Searching among crystals of space group P6_3/mmc for a chosen volume per atom

The question here is which of 14 crystals of space group P6_3/mmc has a volume per atom of 33.61 Å³, within 0.80 Å³. The volume per atom is calculated with PBE in CP2K, one candidate at a time.

The mean atomic mass of each candidate is already known and is listed below.

| candidate | mean atomic mass (u) |
|---|---|
| AlN | 20.5 |
| Ti2InN | 56.1 |
| SrAgAs | 90.1 |
| La2Pb | 161.7 |
| MgCu2Si | 44.9 |
| InGeB | 66.1 |
| SiO2 | 20.0 |
| Ba3SrNb2O9 | 55.3 |
| BaZrSe3 | 93.1 |
| NiPtSi | 94.0 |
| CsMnI3 | 113.7 |
| YAuO2 | 79.5 |
| Al | 27.0 |
| LaSiGe | 79.9 |

Earlier results help here. Among crystals of space group P6_3/mmc, those whose mean atomic mass is higher mostly have a volume per atom that is larger, and this guides the choice.

1. The first candidate is YAuO2, and its volume per atom comes out as 16.95 Å³.
2. The value lies below the target, so the next candidate should have a higher mean atomic mass. We choose La2Pb (161.7 u) and obtain 34.04 Å³.

This is the crystal that was sought, so the search ends here.